Goal: a density of 7.13 g/cm³ (within 0.02 g/cm³) for ReWO6 (P4/mmm), to be reached by adjusting the pressure. All runs used PBE in VASP 6.6.1. The runs were limited to 0, 3, 6, 9 and 12 GPa. No other settings were possible.

First run at 9 GPa: 7.22 g/cm³. The value so far was too high. Since pressure raises the density, the next run used 3 GPa, on the side this pointed to, and gave 7.06 g/cm³.

From a straight line through the last two points, the target lay at about 5.6 GPa. At 6 GPa, the nearest available setting, the result was 7.14 g/cm³. That met the target within the tolerance. The search was closed after three runs.